For Mn4C (Pm-3m), we need the biaxial strain in the (111) plane at which its volume per atom comes to 10.679 Å³ within 0.020 Å³. We find it with SevenNet-l3i5 runs in SevenNet. Any run has to use one of -3, -2, -1 and 0 %.

We start at -2 % and obtain 10.449 Å³. The value so far is too low. Since stretching a crystal usually gives it more volume, the next run uses 0 %, which gives 10.669 Å³. Since this falls within the tolerance, no further run is needed.